The question was at which biaxial strain in the (111) plane the mean nearest-neighbour distance of CdSe (zinc blende) comes to 2.626 Å, within 0.002 Å. I answered it by calculations with PBEsol in VASP 6.6.1. The calculations can only be carried out at -1.5, -0.75, 0, +0.75 and +1.5 %, so the answer is limited to these settings.

At -1.5 %, the first calculation gave 2.621 Å. With the result too low, I relied on the fact that stretching a crystal usually moves its atoms apart. That points towards 0 %, which gave 2.637 Å. Drawing a straight line through the last two results, one arrives at about -1.03 %. The closest setting available is -0.75 %, and it gave 2.629 Å. The search ends without a suitable setting. Between the neighbouring settings -1.5 % and -0.75 %, the results enclose 2.626 Å, yet both fall outside the tolerance. The nearest is -0.75 %, at 2.629 Å, and linear interpolation places the target at roughly -1.03 %.